Finding the pressure that gives Si4GeSnO12 (C2) a target minimum direct gap

The task is to find the pressure that gives Si4GeSnO12 (C2) a minimum direct gap of 3.84 eV, to within 0.02 eV. The runs use PBE in CP2K. Calculations are available only at the following settings: 0, 2, 4 and 8 GPa.

The search begins at 0 GPa, with a result of 3.63 eV. The opening run took the outermost setting and fell short of the target. This leaves a single direction open. Moving to 4 GPa gives 3.84 eV. This lies within the tolerance of the target, so the search ends after two runs.